The 8 crystals of space group Pmm2 considered here are calculated one at a time with EAM in LAMMPS 22 Jul 2025, until one gives a maximum zone-centre phonon frequency without LO shift of 290 cm⁻¹ within 1 cm⁻¹.

For each candidate, the mean nearest-neighbour distance has already been calculated. The values are as follows.

| candidate | mean nearest-neighbour distance (Å) |
|---|---|
| FeCo2Pt | 2.4995 |
| ZrPd6Mo | 2.7851 |
| Fe3Ni4Pd4Pt | 2.5459 |
| Co6NiPd | 2.5002 |
| Fe2Co3Ni2Pd | 2.5097 |
| TiCu6W | 2.5686 |
| Co3Ni2Pt3 | 2.5448 |
| Fe2CoCu3Pt2 | 2.5282 |

Within crystals of space group Pmm2, earlier work shows that a lower maximum zone-centre phonon frequency without LO shift is mostly found together with a larger mean nearest-neighbour distance, and candidates are chosen accordingly.

1. The first calculation, for Co3Ni2Pt3, yields 268 cm⁻¹.
2. The value lies below the target, so FeCo2Pt, whose mean nearest-neighbour distance of 2.4995 Å is smaller, is calculated next, giving 303 cm⁻¹.
3. Linear estimation from the last two results points to a mean nearest-neighbour distance near 2.5163 Å. Fe2Co3Ni2Pd, whose mean nearest-neighbour distance is 2.5097 Å, is the closest left, and it gives 295 cm⁻¹.
4. With the result above the target, Fe2CoCu3Pt2 follows, having a mean nearest-neighbour distance of 2.5282 Å, which is larger. Its result is 274 cm⁻¹.

The search ended without a match. On the results so far and the rule that guided the search, the wanted crystal should have a mean nearest-neighbour distance between 2.5097 Å and 2.5282 Å, but none of the untried candidates falls within that range. The closest result was that of Fe2Co3Ni2Pd, at 295 cm⁻¹.